**Step by step: choosing the uniaxial strain along z for a wanted energy above the undeformed crystal in ZnO (wurtzite)**

For ZnO (wurtzite), we looked for the uniaxial strain along z at which the energy above the undeformed crystal was 2.9 meV/atom, give or take 0.4 meV/atom. We ran LDA in the unnamed plane-wave code at one setting after another. We restricted ourselves to +0.6, +1.2, +1.8, +2.4 and +3 %, because no calculations could be carried out at any other setting.

We began with a run at +1.2 %, which gave 1.2 meV/atom.

We were too low at this stage. Since the energy rises as the crystal is deformed further, we moved to +1.8 %, on the side that should correct this. That run gave 2.7 meV/atom.

Since this was close enough to the target of 2.9 meV/atom, no further runs were needed.